### Exercise: setting the density of ZnCdSe2 (P3m1) by changing the biaxial strain in the (0001) plane

We want to know at which biaxial strain in the (0001) plane the density of ZnCdSe2 (P3m1) comes to 5.32 g/cm³, allowing 0.01 g/cm³ either way. Stillinger-Weber calculations in LAMMPS will tell us. The available runs cover 0, +1.2, +2.4 and +3.6 %, and no other settings.

Starting at 0 %, we obtain 5.56 g/cm³.

The current value is too high. We know that stretching a crystal usually lowers its density. That points to +1.2 % as the next setting, and it gives 5.48 g/cm³.

From a straight line through the last two points, the target should lie near +3.6 %. The closest setting we can use is +3.6 %, and there the result is 5.32 g/cm³.

We are within the tolerance now, so the search stops here after three runs.